Runs with AM05 in SIESTA are to find the biaxial strain in the (001) plane at which the minimum direct gap of NbNO (I4_1md) is 1.40 eV, within 0.01 eV. Choice of setting is restricted to -1.5, 0, +1.5 and +3 %.

Start at 0 %, giving 1.36 eV.

The result is too low. To find the direction, a run at +1.5 % follows: 1.30 eV.

The last two points, joined by a straight line, give about -1.0 %. Closest available is -1.5 %, giving 1.42 eV.

The search ends with no setting in tolerance. The results for the neighbouring settings -1.5 % and 0 % bracket the target of 1.40 eV. -1.5 % comes closest, at 1.42 eV. Interpolating linearly between them gives about -1.0 %.